Let me now determine at which isotropic strain the volume per atom of ZrB2 (P6/mmm) equals 9.67 Å³ to within 0.06 Å³. I calculate it with PBE, running the unnamed code. The runs I have available cover -3, -2.5, -2, -1.5, -1, -0.5, 0, +1, +1.5, +2, +2.5 and +3 % and nothing in between.

At −1 % I obtain 9.98 Å³.
The value so far is too high. Since a stretched lattice has more volume per atom, I move to −2 %, which gives 9.68 Å³.
The result lies within the tolerance of the target, so I am done after two runs.